I wanted one of 14 crystals of space group P4/mmm with a minimum direct gap of 3.4 eV, within 0.2 eV. The candidates were calculated one by one with revPBE in FLEUR. Structural relaxation was done separately, with PBEsol, before any of these values were calculated. The table lists the mean atomic mass of each candidate, which was known beforehand:

| candidate | mean atomic mass (u) |
|---|---|
| CsRbF2 | 64.1 |
| Mg2SeS | 39.9 |
| ZrTiPb2O6 | 64.9 |
| Mg3ZnO4 | 25.3 |
| CsGeI2Cl | 99.0 |
| CsAgF2 | 69.7 |
| InAlN2 | 42.5 |
| TiSnPb2O6 | 67.7 |
| Sr2ZrSnO6 | 48.1 |
| NaLiCl2 | 25.2 |
| HfTiO4 | 48.4 |
| Al2GaInN4 | 36.8 |
| CsGeI2F | 95.7 |
| CsGeI2Br | 107.8 |

What helps here is that, in earlier results for crystals of space group P4/mmm, a higher mean atomic mass has mostly come with a smaller minimum direct gap. So the mean atomic mass can guide which one to check. The first calculation is for HfTiO4. It gives 1.5 eV. Too low. Moving to a lower mean atomic mass, the next candidate is NaLiCl2 (25.2 u), which gives 5.9 eV. A straight line through the last two results puts the target at a mean atomic mass of about 38.4 u. Of the candidates left, Mg2SeS is closest (39.9 u), and it gives 2.4 eV. A straight-line fit to the last two points suggests a mean atomic mass of about 35.7 u. That makes Al2GaInN4 (36.8 u) the best remaining pick, and it comes out at 2.4 eV. Too low means going to a lower mean atomic mass. For Mg3ZnO4 (mean atomic mass 25.3 u) the result is 3.7 eV. After five runs, I have to report that the search came up empty. The results and the search rule both point to a mean atomic mass somewhere between 25.3 u and 36.8 u, and there's no untried candidate in that interval. Mg3ZnO4's value of 3.7 eV was the nearest we got.